### Tuning the volume per atom of ScCu3Se3 (R-3) by pressure

For ScCu3Se3 (R-3), we need the pressure at which its volume per atom comes to 17.430 Å³ within 0.100 Å³. We find it with r2SCAN runs in VASP 6.6.1. We can run at 0, 5, 10 and 15 GPa only.

The first run, at 0 GPa, gives 18.518 Å³.

It is known that pressure lowers the volume per atom. As the current value is too high, the search moves to 10 GPa and obtains 16.585 Å³.

The linear estimate from the last two runs is about 5.6 GPa. At 5 GPa, the nearest setting available, the result is 17.415 Å³.

Since this falls within the tolerance, no further run is needed.